Goal: among 8 sheets that contain phosphorus, one with an electron affinity of 4.809 eV, within 0.030 eV. The electron affinity is calculated per candidate with LDA in GPAW. All structures had been relaxed beforehand with rev-vdW-DF2. Earlier calculations give the band gap for every candidate. These values are collected in the following table.

| candidate | form | band gap (eV) |
|---|---|---|
| GePbPBr | 2 layers | 0.5 |
| CdSnP2S6 | 2 layers | 1.5 |
| CrPS4 | 2 layers | 0.4 |
| GeSnPCl | 2 layers | 1.0 |
| SnPS3 | 2 layers | 1.5 |
| PtSnP2Se6 | single layer | 0.9 |
| MnSnP2S6 | single layer | 0.9 |
| CrAgP2Se6 | 2 layers | 0.7 |

Earlier results for sheets that contain phosphorus suggest a rule. Those with a larger band gap mostly show a smaller electron affinity, and this steers the choice. Starting with MnSnP2S6, we get 4.715 eV. We need a higher value and therefore a smaller band gap. The next candidate, CrAgP2Se6 (0.7 eV), yields 4.794 eV. This crystal meets the target of 4.809 eV, and the search stops here.